## A search of crystals that contain iodine for a specified volume per atom

Using MACE-MPA-0 in MACE 0.3.16, the volume per atom is calculated for one candidate after another, in order to find which of 11 crystals that contain iodine reaches 21.75 Å³ within 1.00 Å³. The following table gives the mean atomic mass of all candidates, as known beforehand.

| candidate | mean atomic mass (u) |
|---|---|
| Sr2Cu3I2O4 (I4/mmm) | 62.2 |
| Li2Al2P2IBr (P3m1) | 42.1 |
| Cd2SbI (R-3m) | 118.4 |
| Ni2PI (Pmn2_1) | 68.8 |
| CsLiI2 (P-3m1) | 98.4 |
| KTlPb2I6 (Amm2) | 141.9 |
| Li3ICl2 (I4/mmm) | 36.4 |
| CsMgI3 (P6_3/mmc) | 107.6 |
| Ba2NaIO6 (Fm-3m) | 52.1 |
| TlI (rock salt) | 165.6 |
| K3I2Br (P-3m1) | 75.2 |

Since earlier results for crystals that contain iodine show that a higher mean atomic mass mostly accompanies a larger volume per atom, this relation serves as a guide in choosing among the candidates. The search begins with CsLiI2. Its volume per atom is calculated to be 41.46 Å³. The result lies above the target. The next choice is therefore Li3ICl2, whose mean atomic mass of 36.4 u is lower. Its result is 21.20 Å³. The search is thus complete: this crystal meets the requirement within the tolerance.